The aim here is to find the biaxial strain in the (001) plane at which the volume per atom of TiSi3C4 (P-4m2) reaches 10.948 Å³, within 0.030 Å³. Calculations with PBE in GPAW 26.7.0 provide the answer. Because runs can only be performed at -2, -1, 0, +1 and +2 %, the question comes down to choosing among these settings.

The first run, at 0 %, gives 11.230 Å³.
So far the result is too high. Physics offers a guide here: stretching a crystal usually gives it more volume. Following that hint, the next run uses −2 % and yields 10.947 Å³.
With that, the target of 10.948 Å³ is met within the tolerance, and two runs turned out to be enough.